A hunt through crystals of space group F-43m for a target maximum zone-centre phonon frequency without LO shift

The search is for one of 12 crystals of space group F-43m with a maximum zone-centre phonon frequency without LO shift of 829 cm⁻¹, give or take 20 cm⁻¹. Each candidate is calculated in turn with SevenNet-l3i5 in SevenNet 0.13.0. We can start from earlier results, which give the following values of mean nearest-neighbour distance for the candidates.

| candidate | mean nearest-neighbour distance (Å) |
|---|---|
| BaLaAgTeO6 | 2.187 |
| CsLiCrO4 | 1.961 |
| HfSiO4 | 1.684 |
| CaScPbBiO6 | 2.245 |
| Li2GaPt | 2.627 |
| VFeIrGe | 2.580 |
| BaCaInRuO6 | 2.174 |
| CsLiWO4 | 2.081 |
| CaZrRuPbO6 | 2.172 |
| BaZrNbSnO6 | 2.236 |
| SrCaHfPbO6 | 2.239 |
| CsLiMoO4 | 2.065 |

Earlier results for crystals of space group F-43m offer a useful guide: those with a larger mean nearest-neighbour distance mostly have a lower maximum zone-centre phonon frequency without LO shift.

The search begins with VFeIrGe, giving 218 cm⁻¹. The result is below the target, so we turn to a crystal with a smaller mean nearest-neighbour distance, namely CsLiCrO4 (1.961 Å), which gives 893 cm⁻¹. The linear estimate from the last two results is a mean nearest-neighbour distance of about 2.020 Å. That makes CsLiMoO4, with 2.065 Å, the nearest remaining match, and it gives 905 cm⁻¹. The result for CsLiMoO4 moved away from the target, against the rule of thumb, so the mean nearest-neighbour distance is not all that counts. The search goes on. Since the value is too high, I chose CaZrRuPbO6, with a mean nearest-neighbour distance of 2.172 Å, which is larger. The result is 842 cm⁻¹. So this is the crystal we set out to find, and it took four runs to get there.